## Matching a required surface energy within a set of films with (111) faces that contain palladium

Which of 9 films with (111) faces that contain palladium reaches a surface energy of 1.38 J/m² within 0.04 J/m²? I address this with MACE-MPA-0 calculations in MACE 0.3.16, one candidate after another.

The table gives the mean nearest-neighbour distance of every candidate, as obtained in earlier calculations.

\begin{tabular}{lrrr}
\hline
candidate & crystal structure & film & mean nearest-neighbour distance (Å) \\
\hline
TiPd3(111) & Cu3Au type & 6.7 Å & 2.727 \\
Ag3Pd(111) & Cu3Au type & 4.7 Å & 2.818 \\
Ni3Pd(111) & Cu3Au type & 6.3 Å & 2.505 \\
PdTe2(111) & Pa-3 & 3.8 Å & 2.863 \\
PdPt3(111) & Cu3Au type & 9.1 Å & 2.791 \\
PdRu3(111) & Cu3Au type & 8.7 Å & 2.620 \\
Fe3Pd(111) & Cu3Au type & 8.6 Å & 2.564 \\
FePd3(111) & Cu3Au type & 4.4 Å & 2.618 \\
Pd(111) & fcc & 8.9 Å & 2.800 \\
\hline
\end{tabular}

For films with (111) faces that contain palladium, earlier results indicate that the surface energy is mostly lower where the mean nearest-neighbour distance is larger. This guides my choice. A first calculation for TiPd3(111) yields 1.60 J/m². Too high. A crystal with a larger mean nearest-neighbour distance comes next, namely PdPt3(111) at 2.791 Å, which gives 1.62 J/m². With PdPt3(111), the value moved away from the target. Evidently the mean nearest-neighbour distance is not the only factor at play. Since the value is too high, the next candidate should have a larger mean nearest-neighbour distance. I take Ag3Pd(111) (2.818 Å), which yields 0.84 J/m². The last two results, joined by a straight line, place the target at a mean nearest-neighbour distance of roughly 2.799 Å. I take Pd(111), whose mean nearest-neighbour distance of 2.800 Å is closest, and obtain 1.35 J/m². This crystal is the one sought, as its value is close enough to 1.38 J/m² to meet the tolerance.